The lattice parameter a of TiC (rock salt) depends on the pressure. Target: 4.320 Å, tolerance 0.002 Å. Each run is a PET-OMat-S calculation in UPET. Results can be obtained only for 0, 3, 6 and 9 GPa.

We begin at 0 GPa and get 4.337 Å. It is known that pressure usually shortens the lattice parameters. The value is too high, so 6 GPa is the next setting. It gives 4.304 Å.

The last two points, joined by a straight line, hit the target near 3.1 GPa. Next run: 3 GPa. Result: 4.320 Å. The result is close enough to 4.320 Å. The search ends here, after three runs.